The question here is which of 9 crystals of space group R3m that contain phosphorus has a minimum direct gap of 0.4 eV, within 0.1 eV. We calculate the minimum direct gap one candidate at a time with optB88-vdW in SIESTA.

We don't have to calculate the mean atomic mass. It is already known for all candidates:

| candidate | mean atomic mass (u) |
|---|---|
| NaPO3 | 20.4 |
| GaInP2 | 61.6 |
| Al5As3P2 | 42.2 |
| AgPO3 | 37.4 |
| AlIn4P5 | 64.1 |
| InBSbP | 69.6 |
| GaBAsP | 46.6 |
| AlBP2 | 24.9 |
| Al7Sb3P4 | 48.4 |

Earlier results for crystals of space group R3m that contain phosphorus show that those with a higher mean atomic mass mostly have a smaller minimum direct gap, and we use this to guide the choice.

The first candidate is AgPO3, which gives 1.8 eV. The result exceeds the target, so a higher mean atomic mass is needed. GaInP2 has 61.6 u and gives 0.4 eV. This result is close enough to 0.4 eV, which makes it the crystal we were after.